A search was made for the biaxial strain in the (0001) plane at which the mean nearest-neighbour distance of NbP (WC type) equals 2.528 Å to within 0.001 Å, using PBEsol as implemented in GPAW. Only the settings -1.5, -0.75, 0, +0.75 and +1.5 % can be examined, as the runs are restricted to these values.

The search begins at +1.5 %, where the value is 2.533 Å.

It is known that stretching a crystal usually moves its atoms apart. As the result so far was too high, the search continued with +0.75 %, yielding 2.528 Å.

This lies within the tolerance, and the search ended there.